**A search through crystals of three elements for a given volume per atom**

This search aims to find which of 12 crystals of three elements reaches a volume per atom of 15.2 Å³, to within 0.7 Å³. The calculations use PW91 in GPAW, one crystal after another. The mean atomic mass of all candidates is already available and is shown below.

| candidate | mean atomic mass (u) |
|---|---|
| SrTiO3 (cubic perovskite) | 36.70 |
| SnClF (P4/nmm) | 57.72 |
| ZrTaSi2 (R-3m) | 82.09 |
| TiNiSn (half-Heusler) | 75.09 |
| MnInCu2 (Heusler) | 74.21 |
| TaNbSb2 (Imm2) | 129.34 |
| InCuTe2 (I-42d) | 108.39 |
| YScP2 (P4/mmm) | 48.95 |
| PbTiO3 (cubic perovskite) | 60.61 |
| AlNiAg (I4mm) | 64.52 |
| GaAlSb2 (P-4m2) | 85.06 |
| YScN2 (P4/mmm) | 40.47 |

Past results for crystals of three elements suggest that a higher mean atomic mass mostly comes with a larger volume per atom. The search leans on that tendency when picking candidates. The first candidate is TiNiSn, and its volume per atom comes out at 17.5 Å³. Since the value is above the target, the search moves to a crystal with a lower mean atomic mass, namely PbTiO3 (60.61 u), which gives 12.5 Å³. On a linear estimate from the last two results, the target lies at a mean atomic mass near 68.43 u. AlNiAg, with 64.52 u, is the closest of the remaining crystals and gives 14.2 Å³. The result falls short, which calls for a crystal with a higher mean atomic mass. The choice falls on MnInCu2, at 74.21 u, and the calculation gives 14.9 Å³. This is within the tolerance of the target value, so this crystal is the answer.